**Finding a target mean nearest-neighbour distance within crystals of four elements**

Goal: a mean nearest-neighbour distance of 2.5298 Å, with a tolerance of 0.0300 Å. Candidates: 15 crystals of four elements. Method: PET-OMat-S+D3(BJ) in UPET, one crystal per run. Already at hand is the mean atomic mass of every candidate:

```
candidate    structure  mean atomic mass (u)
ScAlIn2N4           Cm                 44.70
InGaZnO4           R3m                 44.85
SrAlInS4          Ama2                 51.09
Ti3SnN4Cl4        Cmm2                 38.34
LiMg6CrO8       P4/mmm                 20.80
SiGeSnN4            Pm                 39.35
BaCaZr2O6       P4/mmm                 45.59
AlBPN             P3m1                 20.69
Zn3Cd3Te5S        P3m1                100.29
Zr2BrN2Cl          R3m                 54.30
Ga3SbAsP          Imm2                 72.80
Cd5HgTe3Se3         Cm                115.20
ZrHf3SeS7           Cm                 77.51
Bi4SeS3Cl4          Pm                 96.07
WMoSe2S2         P-6m2                 83.64
```

Among crystals of four elements, those with a higher mean atomic mass mostly have a larger mean nearest-neighbour distance, according to earlier results. The choice follows that.

First up: Ti3SnN4Cl4. Result: 2.1413 Å. The last result is below the target, so the search moves to a higher mean atomic mass. Ga3SbAsP, with 72.80 u, gives 2.4632 Å. A straight line through the last two results puts the target at a mean atomic mass of about 79.93 u. Closest among those left is ZrHf3SeS7 (77.51 u), which gives 2.5488 Å. This is the crystal that was looked for.